For Sb2Se3 (Pnma), the question is which strain along [001] under uniaxial stress gives a minimum direct gap of 1.20 eV within 0.01 eV. Each run is an r2SCAN+D3(BJ) calculation in VASP 6.6.1. All crystal structures are those relaxed with HSE06+D3 before the present runs. The answer is limited to the computed settings, which are -2, -1, 0, +1 and +2 %.

First run: 0 %, giving 1.15 eV.

The value is below the target. With one point the direction is unknown, so the next run is at +1 %, giving 1.21 eV.

The result lies within the tolerance, and the search stops here.

Interpolating between runs gives about +0.83 % for exactly 1.20 eV.